**Adjusting biaxial strain in the (001) plane to reach a target strain normal to the plane in GeSnO4 (Pnc2)**

The aim is to find the biaxial strain in the (001) plane at which the strain normal to the plane of GeSnO4 (Pnc2) reaches -1.322 %, within 0.300 %, using PBEsol calculations in VASP 6.6.1. The available settings are -3, -1.5, +1.5 and +3 %, and runs at settings in between are not possible.

The first run, at -3 %, gives 3.341 %. Our value at this stage is too high, and a crystal that is stretched in a plane usually gets thinner across it. The next setting is therefore -1.5 %, with a result of 1.567 %. From the last two runs, a straight line puts the target at about +0.9 %. Closest to that is +1.5 %, with a result of -1.346 %. That is close enough to -1.322 %, and the search stops after three runs.